Target: band gap of 2.4 eV, within 0.1 eV, among 13 crystals of four elements. Method r2SCAN, program VASP 6.6.1, one candidate per run. Relaxation of the structures had been done with PBEsol in advance. The mean atomic mass, already known, is listed for each candidate:

```json
[
  {"candidate": "Ti3Ta2CuRu4", "structure": "P4mm", "mean atomic mass (u)": 97.33},
  {"candidate": "NbRuCN", "structure": "P-6m2", "mean atomic mass (u)": 55.00},
  {"candidate": "SrCaTi2O6", "structure": "Pmm2", "mean atomic mass (u)": 31.94},
  {"candidate": "Sc2TaNbO8", "structure": "P1", "mean atomic mass (u)": 40.98},
  {"candidate": "Ga2InSbP2", "structure": "I-4m2", "mean atomic mass (u)": 73.00},
  {"candidate": "Ba2SrNb3O9", "structure": "P-3m1", "mean atomic mass (u)": 52.33},
  {"candidate": "Ti2SiPb3O9", "structure": "P4/mmm", "mean atomic mass (u)": 59.29},
  {"candidate": "HfTa2Nb2N5", "structure": "R-3m", "mean atomic mass (u)": 79.62},
  {"candidate": "YScInN3", "structure": "Imm2", "mean atomic mass (u)": 48.45},
  {"candidate": "CoPt2RuSi8", "structure": "P4mm", "mean atomic mass (u)": 64.57},
  {"candidate": "Y2ScGaN4", "structure": "R-3m", "mean atomic mass (u)": 43.56},
  {"candidate": "Si2Ge3Pb2C", "structure": "Fmm2", "mean atomic mass (u)": 87.56},
  {"candidate": "Ba2Ga2HgO6", "structure": "R-3m", "mean atomic mass (u)": 64.61}
]
```

Earlier results for crystals of four elements show that those with a higher mean atomic mass mostly have a smaller band gap. This trend, which holds for crystals of four elements, was used to guide the choice.

CoPt2RuSi8 is calculated first: 0.0 eV.

Too low. Next is SrCaTi2O6, whose mean atomic mass is lower (31.94 u). Result: 2.4 eV.

This matches the target within the tolerance, and the search ends with this crystal.